Which of 10 films with (10-10) faces has an ionisation energy of 5.251 eV, within 0.080 eV? Candidates are calculated one by one with PBE in Quantum ESPRESSO. Structures were relaxed beforehand with PBEsol. Band gap of the candidates, from earlier calculations:

| candidate | crystal structure | film | band gap (eV) |
|---|---|---|---|
| Pb3SeS2(10-10) | P-3m1 | 14.6 Å | 0.77 |
| Al2BN3(10-10) | – | 8 Å, B at the surface | 3.32 |
| SiO2(10-10) | – | 7 Å, O at the surface | 2.18 |
| AlAs(10-10) | wurtzite | 10.4 Å | 1.54 |
| SiGe(10-10) | wurtzite | 6.8 Å, H-capped | 1.06 |
| Li3P(10-10) | P6_3/mmc | 14.6 Å | 0.35 |
| LiSbTe2(10-10) | P-3m1 | 14.8 Å | 0.82 |
| GaP(10-10) | – | 10 Å, P at the surface | 1.39 |
| LiAgCl2(10-10) | R-3m | 4.3 Å | 1.53 |
| InP(10-10) | wurtzite | 14.4 Å | 0.97 |

Earlier results on films with (10-10) faces show a trend: where band gap is larger, ionisation energy is mostly higher. Candidates are chosen with this in mind.

LiSbTe2(10-10) is run first and gives 4.906 eV. The result is below target, so SiGe(10-10), with a larger band gap of 1.06 eV, is next. It gives 4.547 eV. The result for SiGe(10-10) moved away from the target, against the rule of thumb. Band gap is not all that counts. Result too low. Next candidate AlAs(10-10), band gap 1.54 eV, larger than before. Result 5.351 eV. Line through the last two results: band gap ≈ 1.48 eV. Nearest candidate left is LiAgCl2(10-10) at 1.53 eV. It gives 5.242 eV. This crystal meets the target within tolerance. The search stops here.